Finding the biaxial strain in the (001) plane that gives KNbO3 (cubic perovskite) the wanted mean nearest-neighbour distance

We want to find the biaxial strain in the (001) plane at which KNbO3 (cubic perovskite) has a mean nearest-neighbour distance of 2.1740 Å, within 0.0008 Å. The runs are done with PBEsol in ABINIT 10.8.3. Keep in mind that calculations are available only at 0, +0.75, +1.5 and +2.25 %, so the answer has to be one of these settings.

At 0 %, the first calculation yields 2.1574 Å. So far the result is too low. Recall that stretching a crystal usually moves its atoms apart. Following that, we try +0.75 % next and obtain 2.1627 Å. Drawing a straight line through the last two results, we expect the target at about +2.35 %. The nearest setting we can use is +2.25 %, and it gives 2.1734 Å. The target is met within the tolerance, and the search is complete.